Crystals that contain nitrogen: selection by maximum zone-centre phonon frequency without LO shift

This report covers a search among 11 crystals that contain nitrogen for a maximum zone-centre phonon frequency without LO shift of 245 cm⁻¹ within 20 cm⁻¹. Each candidate is calculated separately with PBE+D3(BJ) in CP2K 2026.2.

The mean atomic mass is already known for all candidates and is listed as follows.

| candidate | structure | mean atomic mass (u) |
|---|---|---|
| AlInSbN | P3m1 | 69.39 |
| In2PN | Pmn2_1 | 68.66 |
| GaAlN2 | P-4m2 | 31.18 |
| ZnSiN2 | R3m | 30.37 |
| ZnSiN2 | P3m1 | 30.37 |
| Ga4PN3 | P-43m | 43.99 |
| LuN | rock salt | 94.49 |
| GaAlN2 | P3m1 | 31.18 |
| Al2PN | Pmn2_1 | 24.74 |
| In2AsN | P-4m2 | 79.64 |
| ZnGeN2 | P-6m2 | 41.51 |

Guiding rule, from earlier results for crystals that contain nitrogen: the mean atomic mass and the maximum zone-centre phonon frequency without LO shift mostly move in opposite directions, so a higher mean atomic mass points to a lower maximum zone-centre phonon frequency without LO shift. The search begins with Al2PN, for which the result is 629 cm⁻¹. The value exceeds the target. Next is AlInSbN, which has a higher mean atomic mass (69.39 u). Result: 655 cm⁻¹. Against the rule of thumb, the result for AlInSbN increased the distance to the target. Mean atomic mass does not account for everything, so further candidates are calculated. Since the result is above target, LuN is chosen for its higher mean atomic mass of 94.49 u. It gives 247 cm⁻¹. The value agrees with 245 cm⁻¹ within tolerance, which identifies this crystal as the one being searched for.